The question here is at which pressure the lattice parameter a of Si3GeSnC3 (P3m1) reaches 3.3048 Å, within 0.0040 Å. We answer it with calculations using TPSS in VASP 6.6.1. Calculations are available only at the following settings: 0, 3, 6, 9 and 12 GPa.

Starting at 0 GPa, we obtain 3.3685 Å. At this point the result is too high. It is known that pressure usually shortens the lattice parameters. The search therefore continues with 6 GPa, and the value becomes 3.3180 Å. The step helped but did not reach the target, so we continue in the same direction to 12 GPa. The result is 3.2740 Å. A straight line through the two latest points meets the target at roughly 7.8 GPa, so the next run is at the nearest available setting, 9 GPa. It yields 3.2960 Å. The closest result is 3.2960 Å, obtained with 9 GPa. That setting and its neighbour form the pair 6 GPa and 9 GPa, whose results bracket 3.3048 Å without either falling within the tolerance. A straight line between them meets the target at approximately 7.8 GPa.